# Search over pressure for a target volume per atom in ScGaCu2O4 (P-3m1)

We want to know the pressure at which ScGaCu2O4 (P-3m1) has a volume per atom of 11.81 Å³, to within 0.05 Å³. The runs below were done with MACE-MPA-0+D3(BJ) in MACE 0.3.16. Results can be looked up for the settings 0, 3, 6 and 12 GPa, but not for any intermediate setting.

Starting at 0 GPa, we obtain 12.09 Å³. The value so far is too high. Since pressure lowers the volume per atom, the next run moves to 6 GPa, which gives 11.56 Å³.

The last two runs, joined by a straight line, point to about 3.2 GPa. The nearest available setting is 3 GPa. It gives 11.81 Å³. That is close enough to the target of 11.81 Å³, and the search ends after three runs.